# Search over biaxial strain in the (001) plane for a target maximum zone-centre phonon frequency without LO shift in ZrHfO4 (P-4m2)

Which biaxial strain in the (001) plane gives ZrHfO4 (P-4m2) a maximum zone-centre phonon frequency without LO shift of 636.98 cm⁻¹, within 2.00 cm⁻¹? Runs with PET-MAD-S 1.6 in UPET are used to find it. Runs are available only at -1, 0, +1 and +2 %.

The search starts at 0 %. The result is 667.43 cm⁻¹.

The value is above the target. The direction is not yet known. A second run at +1 % gives 647.69 cm⁻¹.

A straight line through the last two results meets the target near +1.5 %. The run at +2 % gives 637.77 cm⁻¹.

The search finished after three runs. The last result is within the tolerance.